# Finding a target change in volume per atom among zirconium-doped crystals that contain carbon

The aim was to find which of 11 zirconium-doped crystals that contain carbon had a change in volume per atom of 1.8 %, within 0.1 %. The change in volume per atom was calculated for one candidate at a time with PBE in VASP 6.6.1.

Before the search, the distance to the site's neighbours of each candidate was already known from earlier calculations:

| candidate | crystal structure | defect | mean distance to neighbours (Å) |
|---|---|---|---|
| TiCrAlC | P6_3mc | Zr-doped, cell of 32 atoms | 2.22 |
| Ti3CN2 | P-3m1 | Zr-doped, cell of 24 atoms | 2.20 |
| LaB4C2 | Amm2 | Zr-doped, cell of 28 atoms | 3.01 |
| TiTa3C4 | Pm-3m | Zr-doped, cell of 32 atoms | 2.29 |
| HfNb3C4 | R-3m | Zr-doped, cell of 32 atoms | 2.31 |
| TiTaCN | P4/mmm | Zr-doped, cell of 32 atoms | 2.25 |
| HfTi2CN2 | P3m1 | Zr-doped, cell of 24 atoms | 2.27 |
| TaNbCN | R3m | Zr-doped, cell of 28 atoms | 2.28 |
| Hf2TaWC3 | R3m | Zr-doped, cell of 28 atoms | 2.29 |
| Ta3Nb2C5 | R-3m | Zr-doped, cell of 40 atoms | 2.29 |
| Hf2TiCN2 | P-3m1 | Zr-doped, cell of 24 atoms | 2.25 |

For zirconium-doped crystals that contain carbon, earlier results indicated that the change in volume per atom is mostly smaller where the distance to the site's neighbours is larger. This was used to pick candidates.

The first candidate was Zr-doped HfTi2CN2, with a change in volume per atom of 0.3 %. Since the value was too low, Zr-doped TiCrAlC was calculated next, as its distance to the site's neighbours of 2.22 Å was smaller. The result was 1.8 %. The search ended here, since this crystal was the one being looked for.